Among 10 crystals that contain sulfur, one is sought whose heat capacity at 300 K equals 24.5 J/(K·mol of atoms) within 0.1 J/(K·mol of atoms). Each candidate is calculated in turn with PET-OMAD-S in UPET 0.3.1.

From earlier calculations, the volume per atom is known for every candidate. The values are shown below.

| candidate | structure | volume per atom (Å³) |
|---|---|---|
| Cd3HgS4 | P-43m | 24.871 |
| Ba3SrS4 | Pm-3m | 30.724 |
| KLaS2 | R-3m | 28.263 |
| BeCd2Te2S | I-4m2 | 26.694 |
| OsAsS | P2_1/c | 16.194 |
| Y2PS | P4/mmm | 21.172 |
| Zn2CdSe2S | I-4m2 | 23.015 |
| MgPb2SeS2 | P-3m1 | 23.657 |
| HfSiS | P4/nmm | 16.208 |
| Hf4SiGe3S4 | I-42m | 16.729 |

In earlier results for crystals that contain sulfur, those with a larger volume per atom mostly had a higher heat capacity at 300 K. The search relies on this trend when choosing candidates. For the first candidate, Y2PS, the calculated heat capacity at 300 K is 23.0 J/(K·mol of atoms). The result lies below the target, so the search turns to Ba3SrS4, whose volume per atom of 30.724 Å³ is larger. Its calculated value is 24.5 J/(K·mol of atoms). Since this result is within the tolerance of the target value, the search among the candidates is complete.